# Screening crystals that contain titanium by density of states near the Fermi level

Which of 11 crystals that contain titanium has a density of states near the Fermi level of 0.74 states/eV per atom, within 0.04 states/eV per atom? I calculate the density of states near the Fermi level with PW91 in Quantum ESPRESSO, one candidate at a time. The mean atomic mass of each candidate is already known and is listed below.

```
candidate,mean atomic mass (u)
HfTi2CN2 (P-3m1),52
Ti3WSi4 (Pmmm),55
TiNb2N3 (P-3m1),46
TiTaSi2 (Pmmm),71
ZrTiC2 (P4/mmm),41
Ti4C3N (Pm-3m),30
TiWGe (R3m),101
Ti2AlC (P6_3/mmc),34
Ti3TaSi4 (Pmmm),55
TiC (rock salt),30
TiTaW2 (P4/mmm),149
```

In earlier results for crystals that contain titanium, the density of states near the Fermi level mostly rises with the mean atomic mass, so a higher mean atomic mass points to a higher density of states near the Fermi level. I picked candidates on that basis.

Ti2AlC comes first, and its density of states near the Fermi level is 0.35 states/eV per atom. The result is too low. I move to a higher mean atomic mass and try TiTaSi2 (71 u), which gives 0.54 states/eV per atom. A straight line through the last two results puts the target at a mean atomic mass of about 110 u. Of the remaining candidates, TiWGe comes nearest (101 u), and it gives 1.06 states/eV per atom. The search ends here with no match. Judging by what I have computed and by the rule I followed, the mean atomic mass should lie between 71 u and 101 u. Among the candidates I have not yet tried, none lies there. Of all the crystals I did compute, TiTaSi2 came closest, with 0.54 states/eV per atom.